Target: a minimum optical phonon frequency of 467 cm⁻¹ for PtO2 (CdI2 type), within 2 cm⁻¹. Setting: biaxial strain in the (0001) plane. Method: PBE+D3(BJ) in GPAW. Runs can be done only at 0, +1.2, +2.4 and +3.6 %, and at no other settings.

The first run, at 0 %, gives 497 cm⁻¹.
Run one used an extreme setting, and its value was too high. That leaves settings on one side only, and +1.2 % comes next, giving 489 cm⁻¹.
By a linear estimate from the last two points, the target sits at about +4.5 %. The run at +3.6 %, the closest available, gives 466 cm⁻¹.
This result is within tolerance, and the search is done.

For reference, the runs described so far are collected below in the order in which they were made.

| strain (%) | min. optical phonon at Γ (cm⁻¹) |
|---|---|
| 0 | 497 |
| 1.2 | 489 |
| 3.6 | 466 |